Among 9 crystals that contain zinc, a crystal with a maximum zone-centre phonon frequency without LO shift of 331 cm⁻¹, within 8 cm⁻¹, is sought. Candidates are calculated one after the other with PET-MAD-S 1.6 in UPET.

The following table gives the mean atomic mass, already known, for each candidate.

```
candidate,structure,mean atomic mass (u)
ZnAu2GeTe2Se2,P1,118.1
TiZnTl2S4,C2/m,81.3
ZnTe,P6_3mc,96.5
CaZnCdSb2,P3m1,92.3
Mg3Zn3Se2S4,P3m1,46.3
Zn2As3I,C2/c,80.4
Zn10TeSe8S,Cm,72.3
ZnAlInTe2S2,C2,75.2
Ca2MgZnPd,Imm2,55.3
```

Among crystals that contain zinc, a higher mean atomic mass has mostly been found together with a lower maximum zone-centre phonon frequency without LO shift in earlier results. The choice of the next candidate is guided by this.

1. A first calculation was made for CaZnCdSb2, giving 171 cm⁻¹.
2. To bring the result up, a candidate with a lower mean atomic mass is needed. The next calculation is for Mg3Zn3Se2S4, with a mean atomic mass of 46.3 u, and gives 407 cm⁻¹.
3. The linear estimate based on the last two results is a mean atomic mass of about 61.1 u. Since Ca2MgZnPd, with 55.3 u, comes nearest among the remaining candidates, it was chosen, and 243 cm⁻¹ was found.

At this stage the search is considered complete, with no crystal found. The results so far, read together with the search rule, point to a mean atomic mass between 46.3 u and 55.3 u. No untried candidate is located in that range. Of all the results, the one for Mg3Zn3Se2S4 came closest, at 407 cm⁻¹. The total effort amounted to three runs.